### Screening crystals of space group P-4m2 for a target band gap

Using Quantum ESPRESSO 7.5 with RPBE, we calculate the band gap of 9 crystals of space group P-4m2, one at a time, until one reaches 2.684 eV within 0.100 eV.

The table below lists the volume per atom for every candidate, taken from earlier calculations.

| candidate | volume per atom (Å³) |
|---|---|
| YTaO4 | 11.92 |
| NbAlO4 | 10.26 |
| Al2SbAs | 27.25 |
| ScAlN2 | 12.71 |
| LuNbO4 | 11.53 |
| AlBN2 | 8.23 |
| GaInN2 | 14.06 |
| In2PN | 21.28 |
| MgZnO2 | 12.61 |

For crystals of space group P-4m2, earlier results suggest that the band gap is mostly smaller where the volume per atom is larger, and the search follows this trend. In2PN comes first, and its band gap is 0.000 eV. The value is too low, and NbAlO4, having a smaller volume per atom of 10.26 Å³, is therefore examined. It gives 2.184 eV. The result is below the target. Next is AlBN2, with a smaller volume per atom of 8.23 Å³, giving 3.150 eV. The search closes here with no crystal found. Based on the results and the search rule, the wanted crystal should have a volume per atom between 8.23 Å³ and 10.26 Å³. No remaining candidate lies there, and the nearest value came from AlBN2, with 3.150 eV.